We ask at which strain along [100] under uniaxial stress the mean nearest-neighbour distance of TiTaC2 (Pmmn) reaches 2.1945 Å, within 0.0004 Å, and answer with r2SCAN calculations in the unnamed code. We treat the settings as a discrete list: 0, +0.8, +1.6 and +2.4 %. A run at any value outside this list is not possible.

The first run, at 0 %, gives 2.1850 Å.

The value so far is too low. Since stretching a crystal usually moves its atoms apart, we move to +1.6 %, which gives 2.1946 Å.

This result meets the target within the tolerance, and the search ends.